This entry records a search for the biaxial strain in the (0001) plane at which Ni3S2 (R32) has a strain normal to the plane of -1.1 %, to within 0.2 %. All runs use rev-vdW-DF2 in VASP 6.6.1. Calculations could be carried out only at the following settings: -3, -1.5, +1.5 and +3 %.

The series began at -1.5 %, with a result of 1.1 %. Since the value so far is too high and a crystal that is stretched in a plane usually gets thinner across it, the search continued with +3 %. This run gave -1.8 %. A straight line through the last two runs reaches the target at about +1.9 %. The nearest available setting, +1.5 %, gave -1.0 %. The result agrees with the target of -1.1 % within the tolerance, so no further runs are needed. The search took three runs.